### Search over biaxial strain in the (001) plane for a target mean nearest-neighbour distance of LuScTa2O8 (P2)

Calculations with PBE in VASP were used to find at which biaxial strain in the (001) plane the mean nearest-neighbour distance of LuScTa2O8 (P2) came to 1.9791 Å, within 0.0004 Å. No runs were possible at settings other than -1.6, -0.8, 0, +0.8 and +1.6 %.

The starting point was 0 %, where the value came out as 1.9762 Å. The value so far was too low. Since stretching a crystal usually moves its atoms apart, the next run used +1.6 %, which gave 1.9802 Å. A straight line through the last two runs reached the target at about +1.16 %. The nearest available setting was +0.8 %, which gave 1.9783 Å. Between the adjacent settings +0.8 % and +1.6 %, the result passed through 1.9791 Å without either value landing within the tolerance. The recorded best was +0.8 %, with 1.9783 Å. On a straight line between the two results, the target would be reached at about +1.14 %.